At which biaxial strain in the (001) plane does the basal-plane Drude plasma energy of TiAl (P4/mmm) come to 5.141 eV, within 0.010 eV? This is determined by calculations with r2SCAN in the unnamed plane-wave code. Calculations are restricted to the settings -3, -1.5, 0, +1.5 and +3 %.

The first run, at +3 %, gives 5.108 eV.

With +1.5 %, the next run gives 5.139 eV. This follows from the first run, which used the outermost setting and returned a value that was too low, so only one side of the range was left to search. That meets the target of 5.141 eV within the set tolerance, so no further runs are needed.